For Al3GaIn2N6 (P31m), the aim is a lattice parameter a of 5.993 Å, within 0.020 Å, and the quantity to be varied is the share of Al replaced by Sc. The calculations were carried out at the PET-OMAD-S level in UPET. Calculations are, however, available only at 0, 33.3, 66.7 and 100 %, so the answer must be drawn from these settings alone.

Starting at 33.3 %, one obtains 5.767 Å.

To learn how the value responds, a second calculation is carried out at 66.7 %, the first having come out too low. It yields 5.898 Å.

On a linear estimate, the target should be met at approximately 91 %. The closest setting on offer is 100 %, and there the result is 6.005 Å.

The result lies within the tolerance, so no further runs are needed.